At which pressure does the lattice parameter a of Pb2NCl (R-3m) reach 3.720 Å, within 0.003 Å? I answer this question with r2SCAN calculations in VASP 6.6.1. The settings at which I am able to carry out runs are 0, 1, 2 and 3 GPa.

A run at 0 GPa comes first, and it yields 3.743 Å.

My result is too high at this point. Since pressure usually shortens the lattice parameters, the next setting should be 1 GPa. It gives 3.719 Å.

That meets the tolerance, and the search is complete.